# Screening of crystals that contain palladium for a target Debye temperature

Among 14 crystals that contain palladium, a crystal with a Debye temperature of 353 K, within 3 K, is sought. Candidates are calculated one after the other with EAM in LAMMPS.

The mean nearest-neighbour distance of each candidate, as known from earlier calculations, is listed in the following table.

| candidate | structure | mean nearest-neighbour distance (Å) |
|---|---|---|
| CoNiPd2 | Pmm2 | 2.571 |
| ZrCu2Pd | P4/mmm | 2.688 |
| Co3Ni2Pd3 | Pmm2 | 2.581 |
| Fe2CoPd | Cmmm | 2.603 |
| Fe2Ni8PdPt | Pm | 2.471 |
| Co6NiPd | Pmn2_1 | 2.505 |
| Co10AgPd3 | Pm | 2.529 |
| Fe3CoNi5Pd3 | Pmm2 | 2.548 |
| Ni3Pd | C2/m | 2.520 |
| FeNi2Pd | P4/mmm | 2.585 |
| Fe4Co3Pd | Cmmm | 2.466 |
| FePd4 | R-3m | 2.673 |
| Ni5Pd2 | Immm | 2.517 |
| Ni3Pd | Pmmm | 2.509 |

In choosing candidates, use is made of earlier results for crystals that contain palladium, in which a lower Debye temperature was mostly found where the mean nearest-neighbour distance was larger. A first calculation was made for FePd4, giving 302 K. To bring the result up, a candidate with a smaller mean nearest-neighbour distance is needed. The next calculation is for Co3Ni2Pd3, with a mean nearest-neighbour distance of 2.581 Å, and gives 332 K. The linear estimate based on the last two results is a mean nearest-neighbour distance of about 2.517 Å. Since Ni5Pd2, with 2.517 Å, comes nearest among the remaining candidates, it was chosen, and 345 K was found. From a straight line through the last two points, the target is expected at a mean nearest-neighbour distance of about 2.478 Å. The run was made for Fe2Ni8PdPt, whose mean nearest-neighbour distance of 2.471 Å is closest, giving 359 K. A straight line through the last two results puts the target at a mean nearest-neighbour distance of about 2.491 Å. Of the remaining candidates, Co6NiPd comes nearest (2.505 Å), and it gave 374 K. The result for Co6NiPd moved away from the target, against the rule of thumb, so the mean nearest-neighbour distance is evidently not all that counts. The search was continued. Since the result was too high, Ni3Pd (Pmmm) was chosen next for its larger mean nearest-neighbour distance of 2.509 Å. A value of 352 K was obtained. Since this crystal meets the target, it is taken as the result of the search, which required six runs.